There are 14 crystals of space group P6_422 to choose from. The aim is a formation energy of -1.383 eV/atom, within 0.100 eV/atom. Candidates are calculated one after the other with r2SCAN in VASP. We know the mean atomic mass of each candidate in advance. The table shows these values.

```json
[
  {"candidate": "TaRu2", "mean atomic mass (u)": 127.70},
  {"candidate": "TaSi2", "mean atomic mass (u)": 79.04},
  {"candidate": "GeO2", "mean atomic mass (u)": 34.88},
  {"candidate": "TiO2", "mean atomic mass (u)": 26.62},
  {"candidate": "NbSi2", "mean atomic mass (u)": 49.69},
  {"candidate": "ZnTe", "mean atomic mass (u)": 96.49},
  {"candidate": "FePO4", "mean atomic mass (u)": 25.14},
  {"candidate": "TaAl2", "mean atomic mass (u)": 78.30},
  {"candidate": "CO2", "mean atomic mass (u)": 14.67},
  {"candidate": "SiO2", "mean atomic mass (u)": 20.03},
  {"candidate": "AlPO4", "mean atomic mass (u)": 20.33},
  {"candidate": "SnO2", "mean atomic mass (u)": 50.24},
  {"candidate": "TaIr2", "mean atomic mass (u)": 188.46},
  {"candidate": "TaAg2", "mean atomic mass (u)": 132.23}
]
```

Earlier results for crystals of space group P6_422 help here. In them, mean atomic mass and formation energy mostly increase together. The choice of candidate follows from this.

First, SiO2 is calculated. Its formation energy is -3.049 eV/atom. The result is too low. The search moves to a higher mean atomic mass. The next candidate is TaSi2, at 79.04 u. It yields -0.448 eV/atom. The last two results define a straight line. That line reaches the target at a mean atomic mass of about 57.83 u. Of the candidates left, SnO2 is nearest (50.24 u). It yields -1.388 eV/atom. This crystal meets the target within the tolerance. No further candidates are needed.